Searching crystals that contain carbon for a set electronic permittivity

The task was to find, among 9 crystals that contain carbon, one whose electronic permittivity was 8.07 within 0.20. Candidates were calculated one at a time with PBEsol in the unnamed code. From earlier calculations, the candidates had the following values of minimum direct gap:

| candidate | structure | minimum direct gap (eV) |
|---|---|---|
| CaZnC2O6 | R-3 | 4.993 |
| CaCdC2O6 | R-3 | 4.390 |
| CaMgC2O6 | R-3 | 5.490 |
| GeC | P6_3mc | 3.110 |
| Al4C3 | R-3m | 1.932 |
| SiC | P6_3mc | 3.244 |
| CuCSN | R3m | 2.386 |
| SiC | zinc blende | 4.454 |
| MgC2 | rutile | 2.754 |

For crystals that contain carbon, a larger minimum direct gap had mostly come with a lower electronic permittivity in earlier results, so the search followed that trend.

For the first candidate, SiC (P6_3mc), the electronic permittivity came out as 7.20.

The value fell short of the target, so we moved to a smaller minimum direct gap and took MgC2 (2.754 eV), which gave 4.29.

Against the rule, the result for MgC2 was further from the target. Factors other than the minimum direct gap played a part, and the search went on. To bring the value up, we picked Al4C3, with a smaller minimum direct gap of 1.932 eV, and obtained 8.09.

It met the target of 8.07, so no further crystals were examined.